We look for the biaxial strain in the (001) plane at which Al2GaIn5Sb8 (Cm) has a density of 6.73 g/cm³, within 0.01 g/cm³, and run PBEsol calculations in VASP 6.6.1 to find it. We can run the calculations only at 0, +1, +2 and +3 %.

The first run, at 0 %, gives 6.88 g/cm³. With the value too high, we turn to +2 %, because stretching a crystal usually lowers its density. This run gives 6.73 g/cm³. This lies within the tolerance, so the search stops here after two runs.